### Adjusting biaxial strain in the (0001) plane to reach a set mean nearest-neighbour distance for Zn6Te2SeS3 (P3m1)

PBEsol calculations in VASP 6.6.1 are used to find at which biaxial strain in the (0001) plane the mean nearest-neighbour distance of Zn6Te2SeS3 (P3m1) equals 2.3852 Å, within 0.0010 Å. The accessible settings are limited to -1.6, -0.8, 0, +0.8 and +1.6 %, and no intermediate values can be run.

At +1.6 %, the first run gives 2.3997 Å. So far the result is too high, and stretching a crystal usually moves its atoms apart. This points to 0 % as the next setting, which yields 2.3893 Å. Using a straight line through the last two runs, the estimate is about −0.63 %. The nearest setting, −0.8 %, yields 2.3845 Å. Here the result falls within the tolerance, which concludes the search.